Choosing among crystals that contain magnesium by longitudinal speed of sound

We have 14 crystals that contain magnesium. We look for one with a longitudinal speed of sound of 5.542 km/s, within 0.090 km/s. Each candidate is calculated separately with PET-OMat-S, using UPET. Each candidate comes with a known mean atomic mass, shown in the table.

| candidate | structure | mean atomic mass (u) |
|---|---|---|
| MgZnCd2Se4 | Pm | 79 |
| Mg2Pd | P6_222 | 52 |
| MgCdCo2O4 | Pm | 40 |
| MgCu2SiS4 | I-42m | 38 |
| Mg2HgTe2Se | I-4m2 | 97 |
| Mg3Zn5Cd2Te10 | Pm | 95 |
| MgSnS2 | Pmmm | 52 |
| Mg2Zn5CdTe8 | R3m | 94 |
| MgMnTeSe | Cm | 71 |
| MgCu2SnTe4 | I-4 | 98 |
| MgZn2Se2S | P-3m1 | 58 |
| Mg6Se5S | Cm | 48 |
| MgCd2Te2Se | P3m1 | 97 |
| MgZn2Hg3Te6 | P3m1 | 127 |

Among crystals that contain magnesium, a higher mean atomic mass mostly goes with a lower longitudinal speed of sound. This is known from earlier results, and it guides our choice.

First we calculate MgSnS2. This gives 5.064 km/s. The value is below the target. The next candidate should have a lower mean atomic mass. We take MgCu2SiS4, whose mean atomic mass is 38 u. The result is 5.844 km/s. By a linear estimate, the target needs a mean atomic mass of about 43 u. The nearest crystal left is MgCdCo2O4, with 40 u. Its value is 5.483 km/s. The search ends here, since this crystal is the one we looked for.